A search among crystals of space group C2 for a wanted value of formation energy

Which of the 11 crystals of space group C2 has a formation energy within 0.1000 eV/atom of −0.4186 eV/atom? I calculated the candidates in turn with r2SCAN, using the unnamed plane-wave code.

For each candidate, the mean nearest-neighbour distance from earlier calculations is as follows.

| candidate | mean nearest-neighbour distance (Å) |
|---|---|
| Mg2Cd2HgSe5 | 2.5988 |
| Cu4AgSn | 2.6115 |
| Li2Ga2SeS3 | 2.3352 |
| ScGaSi2O7 | 1.6962 |
| YScN2 | 2.2879 |
| Mg2Ge2As3P | 2.4280 |
| Al2Cu2SeS3 | 2.2898 |
| Ga3In2N5 | 1.9916 |
| ZrHf2Ti4SnO16 | 1.8908 |
| Ta3WSi8 | 2.5221 |
| Ga2Cu2SeS3 | 2.3042 |

Among crystals of space group C2, a larger mean nearest-neighbour distance has generally gone together with a higher formation energy in earlier results. The selection here is guided accordingly.

The first candidate is Al2Cu2SeS3, with a calculated formation energy of −0.9273 eV/atom. Since the result is below the target, I chose a crystal with a larger mean nearest-neighbour distance, namely Li2Ga2SeS3 (2.3352 Å), which gave −1.1718 eV/atom. Contrary to the expected trend, Li2Ga2SeS3 took the result further from the target. The mean nearest-neighbour distance alone does not decide the outcome. Since the result is below the target, I chose a crystal with a larger mean nearest-neighbour distance, namely Ta3WSi8 (2.5221 Å), which gave −0.1168 eV/atom. Draw a straight line through the last two points. It reaches the target at a mean nearest-neighbour distance of roughly 2.4686 Å. Mg2Ge2As3P, at 2.4280 Å, is the closest match left. It gives −0.3713 eV/atom. The result agrees with −0.4186 eV/atom, which identifies this crystal as the one sought.